# Finding a crystal with a chosen density of states near the Fermi level among crystals of space group R-3m that contain nitrogen

Using PBEsol in FLEUR, we calculate the density of states near the Fermi level of 14 crystals of space group R-3m that contain nitrogen one after the other until one of them comes within 0.010 states/eV per atom of 0.478 states/eV per atom. All structures used here were first relaxed with PBE.

We start from the known mean atomic mass of each candidate, listed here.

```
candidate  mean atomic mass (u)
Mn2BrN                     50.9
Hf2Ti3N5                   57.1
TaNb4N5                    62.3
Hf4C3N                     95.5
Mn2HN                      31.2
Hf2CN                      95.7
Zr2CN                      52.1
In2SbN                     91.4
Hf5CN4                     96.0
Zr4HfC2N3                  60.9
Ta5C2N3                    97.1
V5C2N3                     32.1
ZrMoN2                     53.8
Zr5CN4                     52.4
```

In crystals of space group R-3m that contain nitrogen, as earlier results show, the density of states near the Fermi level mostly decreases as the mean atomic mass becomes higher. This served as our guide in the search.

We start with V5C2N3, which gives 0.738 states/eV per atom. To bring the value down, we take TaNb4N5, which has a higher mean atomic mass (62.3 u). This gives 0.475 states/eV per atom. This crystal therefore meets the requirement, which completes the search after two runs.